Finding the biaxial strain in the (001) plane at which Si2GeO6 (C222) has the desired in-plane stress

To find the biaxial strain in the (001) plane at which Si2GeO6 (C222) has an in-plane stress of -1.075 GPa (within 0.200 GPa), I ran PBE calculations in SIESTA. Only -1.6, -0.8, +0.8 and +1.6 % are available as settings for the runs.

Starting at +0.8 %, the result is 0.749 GPa. So far the value is too high. The next setting follows from the fact that more stretching needs more tensile stress, which points to -0.8 %. Its result is -0.783 GPa. That moved toward the target without reaching it, so the next run is at -1.6 %. It gives -1.550 GPa. There is no setting between -1.6 % and -0.8 %, and the target of -1.075 GPa sits between their results without either being within the tolerance. The closest is -0.8 %, giving -0.783 GPa. A linear estimate for the target is about -1.10 %.